# A screen of films that contain nickel for a chosen maximum atomic spin moment

To find a crystal with a maximum atomic spin moment of 1.7 μB (tolerance 0.1 μB) among 10 films that contain nickel, we calculated candidates individually with PBE in FLEUR. Prior to these calculations, all structures were relaxed with PBEsol.

Values of the density of states near the Fermi level from earlier calculations are available for all candidates and are collected in the table below.

| candidate | crystal structure | film | DOS within 0.2 eV of the Fermi level (states/eV per atom) |
|---|---|---|---|
| MnNi(110) | CsCl type | 4.1 Å | 0.66 |
| NiPt(11-20) | R-3m | 8.0 Å | 1.63 |
| Mn3Ni3Sn2(0001) | – | 8 Å, Ni at the surface | 0.78 |
| Co3Ni2(0001) | – | 10 Å, Ni at the surface | 1.18 |
| NiPd(110) | P4/mmm | 11.3 Å | 1.55 |
| Ni2Cu2Rh(001) | – | 12 Å, Rh at the surface | 1.19 |
| Ni2Cu(001) | – | 10 Å, Cu at the surface | 1.20 |
| NiPt3(001) | C2/c | 8.9 Å | 1.66 |
| MnInNi2(110) | Heusler | 8.4 Å | 0.68 |
| Fe2CoNi(110) | – | 8 Å, Ni at the surface | 0.87 |

Among films that contain nickel, a higher density of states near the Fermi level has mostly gone with a smaller maximum atomic spin moment in earlier results. The search was guided by this relation.

1. We began with Ni2Cu2Rh(001), whose maximum atomic spin moment comes out as 0.5 μB.
2. With the value below the target, we turned to Mn3Ni3Sn2(0001), whose density of states near the Fermi level is lower at 0.78 states/eV per atom, giving 2.6 μB.
3. Following the linear estimate of about 0.96 states/eV per atom for the density of states near the Fermi level, the next candidate was Fe2CoNi(110) (0.87 states/eV per atom), which yields 3.0 μB.
4. The result for Fe2CoNi(110) moved away from the target, contrary to the rule of thumb, so the density of states near the Fermi level is evidently not the only factor. The search continues. Being too high, the value calls for a higher density of states near the Fermi level. For Co3Ni2(0001), with 1.18 states/eV per atom, the result is 1.7 μB.

At 1.7 μB, Co3Ni2(0001) satisfies the condition.